The question addressed here is which of 11 crystals of space group C2/m has a minimum direct gap of 3.95 eV, within 0.10 eV. The minimum direct gap is calculated for one candidate at a time with r2SCAN+rVV10 in VASP. Prior to these calculations, the structures were relaxed with r2SCAN.

For all candidates, the mean atomic mass is available beforehand and appears in the table that follows.

```
candidate,mean atomic mass (u)
GaInS3,56.1
Pb5SeS4,124.3
MgCd2C3N6,30.8
Al2O3,20.4
Sc5InN6,35.3
TiSn3Se4S4,70.7
Mg5SeS4,32.9
Sc5GaN6,31.5
TiGe3O8,32.8
Sc5AlN6,28.0
Ca3V2O8,26.9
```

In crystals of space group C2/m, a higher mean atomic mass has usually been associated with a smaller minimum direct gap. This observation, limited to crystals of space group C2/m, guides the order in which candidates are examined.

The initial candidate, Sc5GaN6, gives a value of 0.85 eV.

Since the value falls short of the target, the search turns to a crystal with a lower mean atomic mass, namely Al2O3 (20.4 u). The result is 5.82 eV.

A linear estimate based on the last two calculations gives a mean atomic mass of approximately 24.6 u. The search continues with Ca3V2O8, whose mean atomic mass of 26.9 u is the nearest available, and obtains 3.99 eV.

This crystal thus satisfies the condition of the search, which ends here.